Calculations with r2SCAN in the unnamed code, one candidate at a time, should find which of 10 crystals that contain magnesium has an effective hole mass of 0.21 mₑ within 0.03 mₑ. For each candidate, the band gap is already known from earlier calculations:

<table>
<tr><th>candidate</th><th>band gap (eV)</th></tr>
<tr><td>Mg2ZnCdO4 (Amm2)</td><td>2.0</td></tr>
<tr><td>Mg3Cd3As4 (P-43m)</td><td>0.4</td></tr>
<tr><td>Mg2Pb2TeSe3 (P3m1)</td><td>1.7</td></tr>
<tr><td>MgZn2Se3 (P3m1)</td><td>2.1</td></tr>
<tr><td>MgCdHgTe3 (Imm2)</td><td>1.0</td></tr>
<tr><td>MgGa2Se4 (I-4)</td><td>2.5</td></tr>
<tr><td>Mg2Ge2Sb3P (C2)</td><td>0.9</td></tr>
<tr><td>Mg2CdHg2Te5 (C222)</td><td>1.0</td></tr>
<tr><td>MgCd3Se4 (P-43m)</td><td>1.6</td></tr>
<tr><td>Mg4Cu4AsP3 (P-43m)</td><td>0.9</td></tr>
</table>

Among crystals that contain magnesium, a larger band gap mostly goes with a larger effective hole mass, as earlier results show. The search uses this to choose its candidates. A first calculation for Mg2Ge2Sb3P yields 0.17 mₑ. Since the value is too low, we choose Mg2CdHg2Te5, with a larger band gap of 1.0 eV. The calculation gives 0.23 mₑ. This crystal is therefore the one the search looks for.